The biaxial strain in the (010) plane is varied until the calculated strain normal to the plane of Na2SiO3 (Cmc2_1) comes within 0.20 % of 2.25 %. All runs use PBEsol+D3 in SIESTA. The setting can take only the values -2.4, -1.2, +1.2 and +2.4 %, and no others are available for calculation.

The search begins at +2.4 %, where the result is -2.17 %.

At this stage the result was too low. It is known that a crystal that is stretched in a plane usually gets thinner across it. Accordingly, the search moved to +1.2 %, where the calculated value was -1.10 %.

A straight line through the last two runs reaches the target at about -2.6 %. The nearest available setting, -2.4 %, gives 2.14 %.

This result lies within the tolerance, and the search ended.

The runs described above are listed in the following table in the order in which they were carried out.

| strain (%) | normal strain (%) |
|---|---|
| 2.4 | -2.17 |
| 1.2 | -1.10 |
| -2.4 | 2.14 |